At which biaxial strain in the (0001) plane does the mean nearest-neighbour distance of NbSi5Ge3C3 (P3m1) come to 2.078 Å, within 0.001 Å? We answered this with PBE calculations in Quantum ESPRESSO 7.5. Only 0, +1.2, +2.4 and +3.6 % are available as settings for the runs.

A first calculation at 0 % yields 2.069 Å. It is known that stretching a crystal usually moves its atoms apart. The result so far was too low, so the next setting was +1.2 %. This gave 2.073 Å. A straight line through the last two runs points to about +2.7 %. The run at +2.4 %, the nearest setting, gives 2.078 Å. At +2.4 %, the value of 2.078 Å meets the target of 2.078 Å.

The table summarizes the runs described above in chronological order.

```
strain (%)  mean nearest-neighbour distance (Å)
0                                         2.069
1.2                                       2.073
2.4                                       2.078
```